Which of 12 crystals that contain antimony has an elastic constant C33 of 37 GPa, within 3 GPa? We calculate the elastic constant C33 for one candidate at a time with PET-OMat-S in UPET 0.3.1. Previous calculations provide the volume per atom of each candidate. The table lists them.

\begin{tabular}{lrr}
\hline
candidate & structure & volume per atom (Å³) \\
\hline
Al8SbAs2P5 & R3m & 22.52 \\
CrNiSb & P-62m & 16.29 \\
Al4Sb3As & R3m & 28.51 \\
Ga3In4Sb6As & R3m & 32.74 \\
Ga2TlSb3 & I-4m2 & 32.91 \\
Lu2BiSb & R-3m & 29.35 \\
Ga4SbAs2P & R3m & 24.56 \\
ThSb2 & P4/nmm & 29.87 \\
AlGaBiSb & P3m1 & 31.89 \\
AlGa2Sb2As & P3m1 & 27.76 \\
ZnSiSb2 & I-42d & 28.35 \\
Sn3Sb4 & P6\_3/m & 38.93 \\
\hline
\end{tabular}

For crystals that contain antimony, earlier results link a larger volume per atom to a lower elastic constant C33 in most cases. The choice of candidates follows this rule.

For AlGaBiSb, the first candidate, the calculation gives 85 GPa. The value is too high. Sn3Sb4, with a larger volume per atom of 38.93 Å³, comes next and gives 36 GPa. The search ends with this crystal, which meets the target after two runs.